This entry searches 11 films with (11-20) faces for one with an electron affinity of 3.650 eV, allowing 0.060 eV. I calculate candidates in turn with HSEsol, using VASP. Structural relaxation was done beforehand with PBE. For each candidate, the table below lists the band gap from earlier calculations.

| candidate | crystal structure | film | band gap (eV) |
|---|---|---|---|
| Al2CS(11-20) | R3m | 10.4 Å | 1.67 |
| Al2AsP(11-20) | R3m | 11.9 Å | 1.75 |
| NaAuTe(11-20) | P6_3/mmc | 9.4 Å | 2.77 |
| Sn2SeS(11-20) | R-3m | 8.4 Å | 1.40 |
| HgCdSe2(11-20) | P3m1 | 8.8 Å | 1.77 |
| Pb2TeSe(11-20) | R-3m | 4.5 Å | 1.87 |
| SnPb2SeS2(11-20) | P3m1 | 4.3 Å | 2.01 |
| Si2Ge(11-20) | P3m1 | 3.9 Å, H-capped | 2.82 |
| Al5As3P2(11-20) | R3m | 8.0 Å | 1.88 |
| AlGa2Sb2As(11-20) | P3m1 | 8.6 Å | 1.41 |
| GaAlAs2(11-20) | R3m | 6.1 Å | 0.89 |

For films with (11-20) faces, earlier results suggest that a larger band gap mostly goes with a smaller electron affinity, and the choice of candidates follows this. First candidate: GaAlAs2(11-20), with an electron affinity of 4.773 eV. Too high, so I pick Pb2TeSe(11-20), whose band gap is larger at 1.87 eV. Its result is 3.426 eV. Too low, so I pick Al2CS(11-20), whose band gap is smaller at 1.67 eV. Its result is 3.631 eV. So this is the crystal that fits the target of 3.650 eV. The search ends after three runs.